Task: among 10 crystals of four elements, find one with an effective electron mass of 0.415 mₑ, within 0.020 mₑ. Method: AM05. Program: Quantum ESPRESSO. One candidate per run. The structures used here come from a relaxation with LDA. That step came first. Earlier calculations give the band gap of each candidate. The table lists them.

```
candidate   structure  band gap (eV)
Li2TaSbO6          R3            3.3
AlGa4As3P2        R3m            1.0
Li2SiGeO5          Cc            4.4
RbKH4N2            Pm            2.4
Cs2NaBiF6       Fm-3m            5.0
KTlH4N2            Pm            0.8
MgZn4SeS4         R3m            1.8
Cs2NaAlF6       Fm-3m            7.5
KNaH4N2            Pm            2.1
Hf3TiSi2C6       P31m            0.5
```

The choice uses a trend seen before in crystals of four elements. Crystals of this kind with a larger band gap mostly have a larger effective electron mass. AlGa4As3P2 is calculated first. The effective electron mass is 0.092 mₑ. This is too low. The next choice is Li2TaSbO6, whose band gap is larger, at 3.3 eV. It gives 0.723 mₑ. A straight line through the last two results puts the target at a band gap of about 2.2 eV. Of the candidates left, KNaH4N2 comes nearest with 2.1 eV, and it gives 0.418 mₑ. It matches 0.415 mₑ within the tolerance. The search ends with this crystal.